The question is which of 12 crystals of two elements has a shear modulus of 41 GPa to within 4 GPa. The shear modulus is obtained candidate by candidate from PET-OMAD-S calculations in UPET. The following table gives the volume per atom of every candidate, as found in earlier calculations.

```
candidate    structure  volume per atom (Å³)
CaSi              Cmcm                 23.01
SiC7             P-43m                  6.80
Ti5S4             I4/m                 15.93
V2Al            I4/mmm                 13.86
Pd3Rh       Cu3Au type                 14.27
WGe2            I4/mmm                 14.91
VW               Fd-3m                 14.39
Mg3Pt2        P6_3/mmc                 19.63
YNi2       cubic Laves                 14.71
CuAg            P4/mmm                 14.02
SrP              P-62m                 27.45
BaPd2      cubic Laves                 20.74
```

Among crystals of two elements, a larger volume per atom has mostly gone together with a lower shear modulus in earlier results. This trend, which we apply only within crystals of two elements, guides our choice.

1. The first candidate is SiC7, whose shear modulus comes out at 310 GPa.
2. That is too high, so the next candidate should have a larger volume per atom: CaSi, with 23.01 Å³, which gives 41 GPa.

This crystal satisfies the target of 41 GPa, which ends the search.